This entry follows a search among 15 crystals that contain hafnium for a formation energy of -1.42 eV/atom, to within 0.04 eV/atom. Each candidate was calculated in turn with PET-OMat-S in UPET.

Below, each candidate is listed with its mean nearest-neighbour distance as found in earlier calculations.

```json
[
  {"candidate": "HfTiCrN3 (I4mm)", "mean nearest-neighbour distance (Å)": 2.0596},
  {"candidate": "Hf4NbCrN6 (P-3m1)", "mean nearest-neighbour distance (Å)": 2.2040},
  {"candidate": "HfNbSi2 (R-3m)", "mean nearest-neighbour distance (Å)": 2.6077},
  {"candidate": "ZrHfV2N4 (Cmmm)", "mean nearest-neighbour distance (Å)": 2.1852},
  {"candidate": "HfV3Si3Ge (Pm)", "mean nearest-neighbour distance (Å)": 2.4818},
  {"candidate": "HfNbSiGe (P2_1/m)", "mean nearest-neighbour distance (Å)": 2.5909},
  {"candidate": "ZrHfRuN3 (P2_1/m)", "mean nearest-neighbour distance (Å)": 2.1681},
  {"candidate": "HfTi2CrN4 (Cmmm)", "mean nearest-neighbour distance (Å)": 2.1257},
  {"candidate": "ZrHf2Ti2N5 (R3m)", "mean nearest-neighbour distance (Å)": 2.2048},
  {"candidate": "LaHf3Bi5 (P-62m)", "mean nearest-neighbour distance (Å)": 2.8923},
  {"candidate": "HfIrSi2 (Pmma)", "mean nearest-neighbour distance (Å)": 2.5493},
  {"candidate": "Sc3HfRu8 (R3m)", "mean nearest-neighbour distance (Å)": 2.7303},
  {"candidate": "ZrHfGeSe6 (P3m1)", "mean nearest-neighbour distance (Å)": 2.7136},
  {"candidate": "HfTiGe2 (R-3m)", "mean nearest-neighbour distance (Å)": 2.6343},
  {"candidate": "HfTa2C3 (Immm)", "mean nearest-neighbour distance (Å)": 2.2533}
]
```

Earlier results for crystals that contain hafnium show that those with a larger mean nearest-neighbour distance mostly have a higher formation energy. This guides the choice of the next candidate. The search begins with HfNbSiGe, which gives -0.59 eV/atom. Since the value is too high, the next candidate should have a smaller mean nearest-neighbour distance. That is Hf4NbCrN6, at 2.2040 Å, and it yields -1.45 eV/atom. This crystal meets the target of -1.42 eV/atom and is the one we wanted. The search took two runs.